I want to find which of 10 crystals of 5 elements has a minimum direct gap of 0.782 eV, within 0.100 eV. I calculate the minimum direct gap one candidate at a time with SCAN in GPAW. The geometries come from an earlier relaxation with PBEsol.

Each candidate is listed with its mean atomic mass, known beforehand.

| candidate | structure | mean atomic mass (u) |
|---|---|---|
| ZrHfSi2Ge4O16 | C2/m | 36.35 |
| KSrGeO3F | P-6m2 | 38.05 |
| KBaZrNbO6 | F-43m | 45.66 |
| KSrCO3F | P-6m2 | 29.39 |
| Al5Ga2InAs6P2 | Pm | 56.29 |
| Al2GaInSbAs3 | Amm2 | 73.13 |
| KSrSiO3F | P-6m2 | 31.69 |
| Al2GaInAs3P | Amm2 | 61.78 |
| Cs2AgBiIBr5 | I4mm | 110.91 |
| Al5Ga2InSb2As6 | Pm | 67.64 |

In earlier results for crystals of 5 elements, the mean atomic mass and the minimum direct gap mostly move in opposite directions, with a higher mean atomic mass usually meaning a smaller minimum direct gap. This guides my choice. For KBaZrNbO6, the first candidate, I get 2.856 eV. The result is too high. Next is Al2GaInSbAs3, whose mean atomic mass is higher at 73.13 u, and it gives 0.777 eV. This crystal meets the target within the tolerance, and I stopped after two runs.